Finding a target electron affinity among films with (11-20) faces

Among 13 films with (11-20) faces, one with an electron affinity of 3.198 eV (tolerance 0.070 eV) is wanted. Candidates are calculated singly with r2SCAN in VASP 6.6.1. The crystal structures were relaxed beforehand with PBE. The band gap of each candidate is known from earlier calculations:

```
candidate        crystal structure             film  band gap (eV)
Al4C3(11-20)                  R-3m            6.7 Å            1.7
AlB2P3(11-20)                 P3m1            6.8 Å            1.0
BaSnF6(11-20)                  R-3           11.4 Å            5.8
LiBiO3(11-20)                 R-3c            8.2 Å            0.4
Li3LaSeC(11-20)               P3m1           10.1 Å            1.2
Al3AsP2(11-20)                P3m1            9.9 Å            1.2
SnPbSeS(11-20)                 R3m            4.3 Å            1.6
Si3Sn(11-20)                   R3m  8.1 Å, H-capped            1.4
GaAlSb2(11-20)                P3m1            8.8 Å            1.2
Al2CO(11-20)                 P-6m2            5.2 Å            2.1
LiCoO2(11-20)                 R-3m            8.5 Å            0.3
YAl2InN4(11-20)               P3m1            8.5 Å            1.6
GaAlP2(11-20)                  R3m            7.8 Å            1.7
```

Previous results for films with (11-20) faces show band gap and electron affinity moving in opposite directions in most cases, with a larger band gap usually paired with a smaller electron affinity. This guides the selection.

1. We start with Al2CO(11-20). Its electron affinity comes out as 2.865 eV.
2. That is too low, so a crystal with a smaller band gap comes next: Al4C3(11-20), with a band gap of 1.7 eV. It gives 3.173 eV.

This crystal matches the target of 3.198 eV, and the search ends after two runs.